**Matching a wanted work function within films with (010) faces**

Which of 11 films with (010) faces has a work function of 3.6 eV, within 0.1 eV? We calculate the work function one candidate at a time with LDA in GPAW.

Earlier calculations provide the mean nearest-neighbour distance for every candidate, as summarised below.

```
candidate       crystal structure    film  mean nearest-neighbour distance (Å)
AuSe(010)                    C2/m   5.6 Å                                2.454
NiPdSi2(010)               Pmn2_1  10.7 Å                                2.311
ScCoSi(010)                  Pnma   3.9 Å                                2.265
Pt2TeSeS2(010)                 Cm   7.5 Å                                2.379
Pt3Se4S2(010)                  Cm   7.4 Å                                2.359
CaHfSi2(010)                 Amm2  10.0 Å                                2.590
CaSn(010)                    Cmcm  11.3 Å                                3.041
TiTaGe2(010)                 Amm2   6.0 Å                                2.579
CaHfPt2(010)                 Amm2   6.8 Å                                2.661
PdPtSe2S2(010)             P2_1/c   8.3 Å                                2.296
ZrTiSi2(010)               Pmc2_1   5.1 Å                                2.489
```

Previous results for films with (010) faces suggest that their work function mostly falls as the mean nearest-neighbour distance rises, being smaller where the mean nearest-neighbour distance is larger. This relation guided which candidates were tried. The search starts with Pt3Se4S2(010), for which the work function is 5.3 eV. To bring the result down, we choose a crystal with a larger mean nearest-neighbour distance, CaHfPt2(010) at 2.661 Å, which gives 3.6 eV. This is the crystal that was sought, and the search ends here.